What biaxial strain in the (001) plane brings the in-plane stress of RbW2O6 (Fm-3m) to −10.781 GPa? We accept anything within 2.000 GPa and find it with PBEsol calculations in GPAW. Keep in mind that runs are possible only at -3, -1.5, +1.5 and +3 %, and at no other setting.

We begin at +3 %, which gives 14.903 GPa. The result is too high. It helps to recall that more stretching needs more tensile stress. Following that, we try +1.5 %, which gives 8.133 GPa. Putting a straight line through the last two results puts the target at roughly −2.7 %. The closest setting is −3 %, and there we get −21.410 GPa. A straight line through the two most recent points crosses the target at about −1.4 %. Running at the nearest setting, −1.5 %, gives −9.777 GPa. Close enough, so no further runs are needed.